We look for the biaxial strain in the (001) plane at which InCuSe2 (I-42d) has a mean nearest-neighbour distance of 2.481 Å, within 0.001 Å, using r2SCAN in the unnamed plane-wave code. The set of possible settings is limited to -1.5, -0.75, 0, +0.75 and +1.5 %.

Starting at −1.5 %, we get 2.463 Å. The current result is too low. We know that stretching a crystal usually moves its atoms apart, so we move to −0.75 %, and the value there is 2.468 Å.

A straight line through the two latest results hits the target at about +1.20 %. The closest setting is +1.5 %, with a result of 2.481 Å. That is within the tolerance, which ends the search after three runs.